The goal is a strain normal to the plane of −0.5 % for LiRh3 (Imm2), give or take 0.1 %. The question is what biaxial strain in the (100) plane gets there. We use PBE calculations in VASP 6.6.1 to find out. Runs were possible at a fixed set of settings only. These were -1.6, -0.8, +0.8 and +1.6 %.

At +1.6 %, the calculation gives −0.9 %. The search tries +0.8 % next and gets −0.5 %. The reason for this choice is simple. The value was too low, and a crystal that is stretched in a plane usually gets thinner across it. The target is reached at +0.8 %, where the result is −0.5 %.